The task: find which of 8 crystals of space group R-3m reaches a shear modulus of 113.72 GPa, within 4.00 GPa, calculating one candidate at a time with PBE in VASP.

Earlier calculations give the mean nearest-neighbour distance of each candidate:

| candidate | mean nearest-neighbour distance (Å) |
|---|---|
| Pb2SeS | 3.0369 |
| TlSbTe2 | 3.1952 |
| Hf2Si | 2.6045 |
| Ti2NbB6 | 1.9745 |
| KBiS2 | 2.9587 |
| KYF4 | 2.3182 |
| LiInO2 | 2.2320 |
| Sc3GaN4 | 2.2220 |

Earlier results for crystals of space group R-3m show that those with a larger mean nearest-neighbour distance mostly have lower values of shear modulus. This guides the choice.

First comes Hf2Si, which gives 36.50 GPa.

That is too low, so a crystal with a smaller mean nearest-neighbour distance comes next: Sc3GaN4, with 2.2220 Å. It gives 112.70 GPa.

This is the crystal that was looked for, and the search ends.